To find out which biaxial strain in the (11-20) plane gives Mg4Zn3O7 (R3m) a minimum direct gap of 3.149 eV, within 0.010 eV, we carry out a series of r2SCAN calculations in VASP. Calculations are available only at the following settings: -4.5, -3, -1.5 and 0 %.

The search opens with a run at 0 %, which gives 3.045 eV. The opening run was placed at the edge of the range of settings. Its result fell short of the target, which leaves only the settings on one side to explore. Moving to −3 % gives 3.237 eV. Drawing a straight line through the two most recent results, the target lies at roughly −1.6 %. At the nearest setting, −1.5 %, the result is 3.145 eV. This is close enough to 3.149 eV to end the search, which took three runs in total.

The following table gathers the runs described in this section, arranged in the order in which they were performed.

| strain (%) | minimum direct gap (eV) |
|---|---|
| 0 | 3.045 |
| −3 | 3.237 |
| −1.5 | 3.145 |